The shear strain between [001] and [010] at which Al3GaSbAs3 (Cm) reaches a target band gap

For Al3GaSbAs3 (Cm), we search for the shear strain between [001] and [010] that gives a band gap of 0.76 eV within 0.01 eV. The calculations use PBE+D3(BJ) in CP2K. Before these calculations, the crystal structures are relaxed with LDA. Only the settings 0, +1.5, +3 and +4.5 % are open to calculation.

At 0 %, the first run yields 0.92 eV. A first result above the target at the outermost setting leaves only one direction open. The search therefore turns to +1.5 % and finds 0.91 eV. This moves toward the target without reaching it, so the next run lies further on, at +3 %. It gives 0.85 eV. Drawing a straight line through the last two results, we expect the target at about +5.2 %. The nearest setting, +4.5 %, yields 0.75 eV. This is close enough to the target of 0.76 eV, which ends the search after four runs.